WMoSe2S2 (P-6m2): the pressure required for a prescribed lattice parameter c

The aim was to find the pressure that brings the lattice parameter c of WMoSe2S2 (P-6m2) to 11.764 Å, within a tolerance of 0.030 Å, on the basis of SevenNet-l3i5+D3(BJ) calculations carried out in SevenNet 0.13.0. Runs can be carried out only at 0, 2, 4, 6 and 8 GPa, with no intermediate settings.

At 0 GPa, the initial run returns 12.372 Å. With the current value too high, the choice of the next setting follows from the fact that pressure usually shortens the lattice parameters. Accordingly, 2 GPa is calculated next and yields 12.092 Å. From a straight line through the last two points, the target should lie at roughly 4.3 GPa. The run at 4 GPa, the nearest setting available, yields 11.914 Å. The linear estimate based on the last two runs is about 5.7 GPa, and the closest setting that can be used, 6 GPa, gives 11.781 Å. The result lies close enough to 11.764 Å to fall within the tolerance, and no further runs are needed.